## Locating the share of S replaced by Te that yields a desired density for CdHgSeS (R3m)

For CdHgSeS (R3m), we vary the share of S replaced by Te until the density matches 6.627 g/cm³ to within 0.020 g/cm³, calculated with PET-OMAD-S in UPET. Runs can be carried out only at 0, 25, 50, 75 and 100 %, with no intermediate settings.

We start at 25 % and obtain 6.682 g/cm³.

With the result above the target and only one point available, a run at 75 % tests the direction. It returns 6.807 g/cm³.

A straight line through the last two runs reaches the target at about 3 %. The nearest available setting, 0 %, gives 6.595 g/cm³.

The target of 6.627 g/cm³ lies between the results for the neighbouring settings 0 % and 25 %, but neither is within the tolerance. The closest is 0 %, with 6.595 g/cm³. Linear interpolation between the two places the target at about 9 %.